Search among point defects in crystals that contain silicon for a given substitution energy

This search covers 11 point defects in crystals that contain silicon, and the aim is a substitution energy of 2.6 eV within 0.1 eV. Candidates are calculated one by one with r2SCAN in VASP 6.6.1.

For each candidate, the change in volume per atom is already known from earlier calculations:

| candidate | crystal structure | defect | change in volume (%) |
|---|---|---|---|
| Si7Ge | P2_1/m | Ga-doped, cell of 32 atoms | 0.44 |
| Si3C | P3m1 | Al-doped, cell of 32 atoms | 5.62 |
| V6SiAs | Pm-3 | Al-doped, cell of 32 atoms | 0.59 |
| NbSiC2 | P3m1 | W-doped, cell of 32 atoms | -0.73 |
| WSiC2 | P3m1 | B-doped, cell of 32 atoms | 1.01 |
| Si5Ge2SnC4 | R3 | As-doped, cell of 24 atoms | 0.00 |
| ZrTiPt2Si2 | Pmn2_1 | Ge-doped, cell of 24 atoms | 0.68 |
| SiGe3 | P-6m2 | As-doped, cell of 32 atoms | 0.36 |
| SiO2 | C2/c | Al-doped, cell of 24 atoms | 3.29 |
| Si2Sn | I-4m2 | Al-doped, cell of 30 atoms | -1.16 |
| Zr3TiSi4 | Pm | Al-doped, cell of 32 atoms | 0.74 |

Among point defects in crystals that contain silicon, a larger change in volume per atom has mostly gone with a higher substitution energy in earlier results. The choice of candidates follows this trend. The search opens with W-doped NbSiC2, which gives 0.8 eV. Since the result is below the target, the next candidate has a larger change in volume per atom. The choice is Al-doped SiO2 (3.29 %), which gives 2.5 eV. Here the search stops, since this crystal meets the target within the tolerance.